The question is at which biaxial strain in the (0001) plane the density of InCuO2 (P6_3/mmc) reaches 6.45 g/cm³, within 0.02 g/cm³. Calculations with PBE+D3 in VASP answer it. Only the settings -3, -2, -1 and 0 % are available for runs.

Run 1: 0 %. Result: 6.21 g/cm³.

The current value is too low. It is known that stretching a crystal usually lowers its density. The next setting is chosen on that basis. The run uses -2 %. It gives 6.39 g/cm³.

A linear estimate from the last two runs gives about -2.7 %. The closest setting available is -3 %. The run there gives 6.49 g/cm³.

The settings -3 % and -2 % are neighbours in the range. The target of 6.45 g/cm³ lies between their results. Neither result is within the tolerance. The closer one is -3 %, with 6.49 g/cm³. A straight line between the two results reaches the target at about -2.6 %.